BaTiO3 (P4mm): adjusting pressure to reach a required density

Problem: determine the pressure that gives BaTiO3 (P4mm) a density of 6.237 g/cm³ ± 0.020 g/cm³. Method: PBEsol, as run in Quantum ESPRESSO 7.5. Runs can be carried out at 0, 2, 4 and 8 GPa, and at no other setting.

Starting at 0 GPa, the calculation gives 6.073 g/cm³. The value so far is too low. Since pressure raises the density, the next setting is 2 GPa, which gives 6.164 g/cm³. A straight line through the last two runs reaches the target at about 3.6 GPa. The nearest available setting is 4 GPa, which gives 6.247 g/cm³. This meets the target of 6.237 g/cm³ within the tolerance. The search is complete.